## A target lattice parameter a among crystals with the half-Heusler structure that contain fluorine

Which of 12 crystals with the half-Heusler structure that contain fluorine has a lattice parameter a of 7.572 Å, within 0.050 Å? The lattice parameter a is calculated with PET-MAD-S 1.6 in UPET for one candidate at a time.

The mean atomic mass of each candidate is already known and is listed below.

```json
[
  {"candidate": "HfNF", "mean atomic mass (u)": 70},
  {"candidate": "BaHF", "mean atomic mass (u)": 52},
  {"candidate": "TiNF", "mean atomic mass (u)": 27},
  {"candidate": "HgHF", "mean atomic mass (u)": 74},
  {"candidate": "SrHF", "mean atomic mass (u)": 36},
  {"candidate": "ZrNF", "mean atomic mass (u)": 41},
  {"candidate": "BaIF", "mean atomic mass (u)": 94},
  {"candidate": "CdHF", "mean atomic mass (u)": 44},
  {"candidate": "CaHF", "mean atomic mass (u)": 20},
  {"candidate": "ZnHF", "mean atomic mass (u)": 28},
  {"candidate": "SnNF", "mean atomic mass (u)": 51},
  {"candidate": "MgHF", "mean atomic mass (u)": 15}
]
```

Earlier results for crystals with the half-Heusler structure that contain fluorine show that those with a higher mean atomic mass mostly have a larger lattice parameter a. This guides the choice of candidates.

Starting with HgHF, the lattice parameter a is found to be 5.437 Å. Because the result is too low, BaIF is calculated next. Its mean atomic mass of 94 u is higher, and it yields 7.585 Å. BaIF meets the target with 7.585 Å, after two runs.